The goal is a uniaxial stress of −5.7 GPa for MgSnO3 (R32), within 0.5 GPa, by adjusting the strain along [11-20] under uniaxial stress. The runs below were done with LDA in CP2K. The set of settings is fixed at -2.4, -1.2, +1.2 and +2.4 %, and runs outside that set are not possible.

The first calculation is at +1.2 % and yields 2.7 GPa. So far the result is too high, and because more stretching needs more tensile stress, the search moves to −2.4 %. That run gives −5.4 GPa. This result is close enough to −5.7 GPa, and the search ends after two runs.